We want to find the biaxial strain in the (001) plane at which LaAlO3 (Imma) has a minimum direct gap of 3.562 eV, give or take 0.020 eV. To find it, we run PBEsol in VASP. Runs exist for -3, -2, -1 and 0 %. Those are the only settings we can pick from.

At 0 %, the first calculation comes out at 3.776 eV.

So the opening run was at the edge of the range, and it gave too high a value. There is no room to go further out, which means every remaining candidate is on one side. We take -2 % next and get 3.553 eV.

That meets the target of 3.562 eV within the tolerance. The search took two runs in total.